**Selection among crystals that contain gold by volume per atom**

The search covers 17 crystals that contain gold. Target: a volume per atom of 23.5 Å³, tolerance 0.6 Å³. Each candidate is calculated separately with PBE+U in VASP.

The table below gives the mean atomic mass of every candidate, which is known beforehand.

```
candidate     structure  mean atomic mass (u)
EuBe7Au3           R-3c                    73
GdAu3PtB         P6/mmm                   159
NiAu10Pb3O12         C2                   109
EuAlAu3Ge6         R-3c                   110
Na4MnAuO5          Cmcm                    39
KFeAuF5            Imma                    48
Gd3Hf2AuBi3    P6_3/mcm                   184
EuCo9Au4         I4/mcm                   105
Ba4CrAuO6          Cmcm                    75
GdAuSi2            Immm                   103
Gd2Cd11Au        Pmc2_1                   125
Eu4Au9Pd13        P-6m2                   145
EuAu4Sb12          Im-3                   141
Gd2DyGa9Au2        C2/m                   107
Eu3Au3Sb4         I-43d                   153
Eu3Au4Sn4         I-43m                   156
Eu10Au3Ru      P6_3/mmc                   158
```

The choice of candidate follows a trend seen in earlier results for crystals that contain gold. There, a higher mean atomic mass mostly comes with a larger volume per atom. The search starts with KFeAuF5, which gives 17.5 Å³. The last value is too low. Moving to a higher mean atomic mass, the next candidate is GdAuSi2, with 103 u. It gives 19.4 Å³. To raise the value, a crystal with a higher mean atomic mass is taken: Gd2Cd11Au, at 125 u. Its result is 23.4 Å³. This crystal satisfies the requirement, so no further candidates are checked. Total: three runs.